We determine the biaxial strain in the (0001) plane for which the volume per atom of Al2Ga3Bi2Sb3 (R3m) comes to 32.433 Å³, within 0.100 Å³, by a sequence of calculations with PET-OMat-S in UPET 0.3.1. At settings other than -2, -1, 0, +1 and +2 %, no runs could be done.

The search begins at +1 %, where the result is 32.002 Å³.
The current result is too low, and stretching a crystal usually gives it more volume. This fixes the side on which the next setting is chosen. At +2 % the calculation gives 32.492 Å³.
With this value the tolerance is met, and the search is complete.
Between the runs, exactly 32.433 Å³ is reached at an interpolated setting of about +1.88 %.